We have 12 crystals that contain aluminium and want the one whose band gap is 5.11 eV, within 0.20 eV. Each candidate gets its own LAK calculation in VASP 6.6.1, one after another. The crystal structures were relaxed beforehand with PBEsol, and these calculations start from those structures.

To guide the choice, this is the mean atomic mass of every candidate, already known:

| candidate | mean atomic mass (u) |
|---|---|
| La3AlFe2O9 (Cmmm) | 47 |
| Y2Sc2AlN5 (Cm) | 36 |
| AlIn3SbP3 (Aem2) | 73 |
| AlW (Cmcm) | 105 |
| MgAlGaO4 (R3m) | 26 |
| Al4Ga2Sb5N (P3m1) | 73 |
| AlGaCdS4 (I-4) | 48 |
| Al2B2SbAsP2 (Cm) | 42 |
| AlBAs2 (P-4m2) | 47 |
| Zr2Al12WMo (Pmmm) | 49 |
| La2ScAlO6 (P4/mcc) | 45 |
| AlBN2 (P3m1) | 16 |

For crystals that contain aluminium, earlier results show that the mean atomic mass and the band gap mostly move in opposite directions, with a higher mean atomic mass going along with a smaller band gap, and that guides the search. First up is La3AlFe2O9, which gives 0.00 eV. Since that is too low, MgAlGaO4, with a lower mean atomic mass of 26 u, is next. Result: 3.94 eV. Drawing a straight line through the last two points, the target should sit near a mean atomic mass of 20 u. The closest remaining candidate is AlBN2, at 16 u, which gives 5.18 eV. So this is the crystal we were looking for.